Crystals of space group Pc: search by transverse speed of sound

The goal is a transverse speed of sound of 5.031 km/s, within 0.070 km/s, among 12 crystals of space group Pc. We calculate candidates one by one with MACE-MPA-0 in MACE 0.3.16. The table lists the mean atomic mass of each candidate, which is already known.

```
candidate	mean atomic mass (u)
GaInAsN	68.4
TaNbN2	75.5
Si6GeSn4C	60.7
Y3InO6	47.8
HfTiSe4	90.4
HfVSe4	90.9
Li2MgSnS4	35.6
RbKSnI6	111.6
HfVO4	48.9
Cd2SiSnN4	53.5
Mg2SiGeN4	25.7
HfVS4	59.6
```

Earlier results for crystals of space group Pc show that those with a higher mean atomic mass mostly have a lower transverse speed of sound. We use this to guide the choice. For TaNbN2, the first candidate, we get 3.645 km/s. The result is too low. Next comes HfVO4, whose mean atomic mass is lower at 48.9 u, and it yields 2.993 km/s. For HfVO4, the value goes the wrong way, which shows that the mean atomic mass is not all that counts. Since the value is too low, we try Mg2SiGeN4, which has a lower mean atomic mass (25.7 u). It gives 4.996 km/s. So this crystal is the one we look for, found after three runs.